Searching crystals of space group R3m for a target minimum direct gap

Among 10 crystals of space group R3m, we look for one with a minimum direct gap of 0.330 eV within 0.060 eV. PBEsol calculations in Quantum ESPRESSO handle one candidate after the other. Each candidate comes with a known mean atomic mass, listed below.

| candidate | mean atomic mass (u) |
|---|---|
| GaBN2 | 27 |
| MgHgTe2 | 120 |
| Sc4Al3N7 | 26 |
| YAl2InN4 | 39 |
| Mg2Cd3O5 | 47 |
| Al5Sb3As2 | 65 |
| Sc3In2N5 | 43 |
| Mg4Zn4Se3S5 | 47 |
| Y2ScInN4 | 49 |
| ScGaIn2N4 | 50 |

The search draws on a trend from earlier results: crystals of space group R3m with a higher mean atomic mass mostly have a smaller minimum direct gap. For Mg4Zn4Se3S5, the first candidate, the calculation yields 1.745 eV. That is too high, so the next candidate has a higher mean atomic mass: Al5Sb3As2, at 65 u. It gives 0.359 eV. With this result inside the tolerance, the search is complete.